Which of the crystals that contain chromium meets the bulk modulus target

Goal: find which of 13 crystals that contain chromium has a bulk modulus of 117.92 GPa, within 8.00 GPa. The bulk modulus is calculated for one candidate at a time with PET-OMat-S in UPET. Each candidate and its formation energy, computed earlier:

| candidate | structure | formation energy (eV/atom) |
|---|---|---|
| Cr3Fe3Ge2 | P-6m2 | 0.015 |
| Cr2Cu2AsP | P4mm | -0.049 |
| Mg2CrB6 | P6/mmm | -0.190 |
| Cr3Fe3Sn2 | P-6m2 | 0.204 |
| Cr3Fe3Pb2 | P-6m2 | 0.481 |
| CsKCr4As4 | C2/m | -0.179 |
| Ti6CrSiC4 | P-6m2 | -0.685 |
| CrFeB4 | P-6m2 | -0.281 |
| TiCrMo2B4 | Amm2 | -0.633 |
| NbCrN2 | Fd-3m | -0.686 |
| TaCrMo4N6 | P3m1 | -0.566 |
| Cr6GaSi | R-3m | -0.059 |
| Ta4Cr3WN8 | P-6m2 | -0.763 |

For crystals that contain chromium, earlier calculations found a lower bulk modulus mostly where the formation energy is higher. The next candidate is picked on that basis. The first candidate is NbCrN2. Its bulk modulus comes out as 299.77 GPa. The value lies above the target. A higher formation energy is called for, and Cr3Fe3Sn2, at 0.204 eV/atom, gives 119.34 GPa. That matches the target of 117.92 GPa within the tolerance. Search done after two runs.